**Tuning the Fermi velocity of ZrP (rock salt) through the pressure**

At which pressure does the Fermi velocity of ZrP (rock salt) come to 8.28 ×10⁵ m/s, within 0.02 ×10⁵ m/s? This question is answered here with r2SCAN calculations in VASP 6.6.1. Only the settings 0, 2.5, 5 and 7.5 GPa were available for the runs.

The search begins at 0 GPa, where the result is 8.16 ×10⁵ m/s. A value below the target was obtained in the first run, which used a setting at one end of the range. The search is therefore continued on the one remaining side, with 5 GPa. The result is 8.38 ×10⁵ m/s.

From a linear estimate based on the last two runs, the target should be reached at about 2.7 GPa. Running at the nearest available setting, 2.5 GPa, gives 8.27 ×10⁵ m/s. This value is sufficiently close to the target, and so no further runs were needed.

The table below lists all of the runs described above, in the order in which they were carried out.

| pressure (GPa) | mean Fermi velocity (×10⁵ m/s) |
|---|---|
| 0 | 8.16 |
| 5 | 8.38 |
| 2.5 | 8.27 |